Pressure and the volume per atom of Mg2ZnGe3S6 (P2/m)

At which pressure does the volume per atom of Mg2ZnGe3S6 (P2/m) reach 17.9 Å³, within 0.1 Å³? We answer this with r2SCAN calculations in VASP. The calculations can be run at 0, 3, 6 and 9 GPa and at no other settings.

At 0 GPa, the calculation gives 18.3 Å³. The current result is too high, and pressure lowers the volume per atom. The search therefore moves to 6 GPa and obtains 17.1 Å³. The last two runs, joined by a straight line, point to about 2.0 GPa. The closest setting we can use is 3 GPa, giving 17.7 Å³. The closest result is 17.7 Å³ for 3 GPa, which is still outside the tolerance. Its neighbour setting gives a result on the other side of 17.9 Å³, so the target lies between 0 GPa and 3 GPa. A straight line through both results crosses the target at about 2.0 GPa.

The following table gives every run from this page in the order it was made.

```
pressure (GPa),volume per atom (Å³)
0,18.3
6,17.1
3,17.7
```